At which pressure does the maximum zone-centre phonon frequency without LO shift of AlNi (CsCl type) reach 321.37 cm⁻¹ within 0.70 cm⁻¹? Determined by calculations with r2SCAN in VASP. Runs are possible only at 0, 1.5, 3 and 4.5 GPa.

At 0 GPa the value is 311.86 cm⁻¹. With the value from the extreme setting too low, the search moves inward to 3 GPa, which gives 321.21 cm⁻¹. The search is complete after two runs, as this result lies within tolerance.